### Transverse strain of MgZnO2 (Cm) and the strain along [100] under uniaxial stress required for a given value

This entry determines, by calculations with LDA in CP2K 2026.2, the strain along [100] under uniaxial stress that brings the transverse strain of MgZnO2 (Cm) to 0.51 % within 0.05 %. Results can be obtained at -1.5, -0.75, +0.75 and +1.5 % and at no other setting.

The first calculation, at -0.75 %, yields 0.24 %. The last value was too low, and a crystal that is stretched in one direction usually shrinks across it. Accordingly, -1.5 % is tried next and yields 0.49 %. That result lies within the tolerance, and the search is complete.